This section concerns the share of W replaced by Mn needed for the lattice parameter b of CoWP (Pnma) to reach 3.641 Å, within a tolerance of 0.004 Å. I ran MACE-MPA-0 calculations in MACE at successive settings. Calculations can be carried out only at the following settings: 0, 25, 50, 75 and 100 %.

I began at 75 % and obtained 3.566 Å.

With the result below the target and no direction yet known, I tried 25 % next, which gave 3.608 Å.

The value moved toward the target without reaching it. I therefore continued to 0 % and obtained 3.640 Å.

With this value inside the tolerance, I stopped the search after three runs in total.